The question here is at which strain along [11-20] under uniaxial stress the volume per atom of AlInSbAs (P3m1) reaches 27.670 Å³, to within 0.030 Å³. We answer it with LDA calculations in VASP. Any answer must be taken from the settings that can actually be run, which are -3, -2, -1 and 0 %.

The first run, at 0 %, gives 27.849 Å³. The value so far is too high. Since stretching a crystal usually gives it more volume, the next run moves to -2 %, which gives 27.597 Å³.

From a straight line through the last two runs, the target should lie near -1.4 %. A run at -1 %, the nearest setting on offer, gives 27.729 Å³. None of the available settings is within the tolerance. The target, 27.670 Å³, falls between the results for -2 % and -1 %, and these two are neighbours. Of the two, -1 % is closer, with 27.729 Å³. Drawing a straight line between the two results gives about -1.4 % for the target.